For VClO (Pmmn), the biaxial strain in the (001) plane is varied until the mean nearest-neighbour distance comes to 2.0699 Å, within 0.0010 Å. The calculations use rev-vdW-DF2 in VASP 6.6.1. No settings other than -2.4, -1.6, -0.8 and 0 % can be run.

A first calculation at -0.8 % yields 2.0768 Å. The search moves to -1.6 %, because the value is too high and stretching a crystal usually moves its atoms apart. At -1.6 % the result is 2.0694 Å. This matches the target within tolerance. Two runs in total.